### Control of the minimum direct gap of TiSiN2O (P2_1) by biaxial strain in the (001) plane

The aim was to find the biaxial strain in the (001) plane that brings the minimum direct gap of TiSiN2O (P2_1) to 2.337 eV, within 0.009 eV. The calculations used LDA in VASP. The accessible settings are restricted to 0, +1.5, +3 and +4.5 %.

A first calculation at 0 % yielded 2.521 eV. The search began at an extreme setting. That run gave a value above the target. All remaining candidates therefore lie on one side. The next run, at +1.5 %, gives 2.467 eV.

From the last two runs, a linear estimate puts the target at about +5.1 %. The run at the nearest setting, +4.5 %, yielded 2.343 eV. This meets the tolerance. In total, the search required three runs.